### Selection among crystals that contain aluminium of a crystal with a prescribed band gap

The following question is considered: which of 11 crystals that contain aluminium has a band gap of 2.057 eV, within 0.100 eV? The band gap is obtained with r2SCAN in the unnamed plane-wave code, one candidate after another.

From earlier calculations, the formation energy is known for each of the candidates. The table below gives these values.

```
candidate,structure,formation energy (eV/atom)
AlGa2In3N6,P31m,-0.4421
Ta2Al5Cu,P4/mmm,-0.2287
Al5Co,P2/m,-0.1025
TaAlO4,Pbcn,-3.2086
Ti2Al5Mo,P4/mmm,-0.3683
AlIn2Sb2N,P3m1,-0.0297
AlGa3Bi3P,Pmm2,-0.0893
AlGa4As5,R3m,-0.4929
Al5AsN4,I-4,-1.1931
AlGa2InP4,Pm,-0.5172
Al6As5P,P3m1,-0.6408
```

In earlier results for crystals that contain aluminium, the band gap mostly falls as the formation energy rises, a higher formation energy going with a smaller band gap. This trend guides the selection.

1. A value of 0.000 eV results for Al5Co, the first candidate.
2. A crystal with a lower formation energy is needed because the last value is too low. The choice falls on Al6As5P (formation energy −0.6408 eV/atom), which gives 2.021 eV.

The result lies within the tolerance of the target, so this is the crystal that was looked for, and the search is concluded after two runs.